**Strain along [001] under uniaxial stress as a control parameter for the minimum direct gap of NaMgAs (P4/nmm)**

The aim was to identify the strain along [001] under uniaxial stress at which NaMgAs (P4/nmm) has a minimum direct gap of 0.849 eV, within 0.006 eV. To this end, WC calculations were carried out with Elk. Prior to these calculations, all structures were relaxed at the PBE level. Only the settings -1.5, -0.75, 0, +0.75 and +1.5 % could be sampled in the calculations.

A first run at -1.5 % gave 0.963 eV. The first run sat at the edge of the available settings and exceeded the target. The search therefore moved inward to -0.75 %, where the result was 0.936 eV.

The target is reached at about +1.67 % according to a straight line through the last two results. At +1.5 %, the closest available setting, 0.847 eV was found. With this value, the target is reproduced within the tolerance, and the search was terminated.